**A search through crystals that contain indium for a wanted band gap**

To find the crystal among 9 crystals that contain indium whose band gap is 1.28 eV, within 0.07 eV, the candidates were calculated one by one with CP2K 2026.2 at the PBE+D3 level. For the structures, I used geometries that had been relaxed earlier with PBEsol.

For each candidate, the mean atomic mass is already known, as shown in the table below.

| candidate | structure | mean atomic mass (u) |
|---|---|---|
| AlGaIn2O6 | P-3m1 | 42.23 |
| In2HgSe4 | I-4 | 106.59 |
| InBSbAs | Pmm2 | 80.58 |
| GaIn2N3 | P3m1 | 56.90 |
| AlGaIn2O6 | P-6m2 | 42.23 |
| In2SbP | R3m | 95.59 |
| Al3GaIn3Sb7 | R3m | 96.25 |
| Al4Ga3InAs2P6 | Pm | 47.98 |
| Al2GaInP4 | Amm2 | 45.30 |

Previous results for crystals that contain indium reveal a tendency for a higher mean atomic mass to accompany a smaller band gap, and the candidates were chosen with this in mind. Starting with AlGaIn2O6 (P-6m2), the band gap comes out as 1.85 eV. The value is above the target, so the search moves to a candidate with a higher mean atomic mass. This is GaIn2N3, whose mean atomic mass is 56.90 u, and it gives 0.00 eV. A linear estimate from the last two results places the target near a mean atomic mass of 46.75 u. Among the candidates left, Al4Ga3InAs2P6 is closest at 47.98 u, and its result is 1.26 eV. This value is sufficiently close to the target, so this crystal is the one the search was aiming for.